Finding a crystal with a set volume per atom among crystals that contain boron

The goal is a volume per atom of 6.65 Å³, to within 0.50 Å³, among 8 crystals that contain boron. Candidates are calculated one after another with MACE-MPA-0 in MACE. The mean atomic mass of each candidate, known beforehand, is listed below.

| candidate | structure | mean atomic mass (u) |
|---|---|---|
| Ga2InBN4 | Pm | 40.14 |
| MnW2B2 | P4/mbm | 88.85 |
| Al3GaB2As6 | Cm | 51.82 |
| AlB5N6 | R3 | 13.76 |
| GaCu2BS4 | I-42m | 41.98 |
| AlB2N3 | Cmc2_1 | 15.10 |
| AlBSbAs | R3m | 58.62 |
| Al4B2As5P | Cm | 44.59 |

Among crystals that contain boron, a higher mean atomic mass has mostly gone with a larger volume per atom in earlier results, and the search uses this. We start with GaCu2BS4 and obtain 16.60 Å³. The value exceeds the target, so the next candidate has a lower mean atomic mass. AlB5N6, at 13.76 u, gives 6.58 Å³. This is the crystal that was looked for. Total: two runs.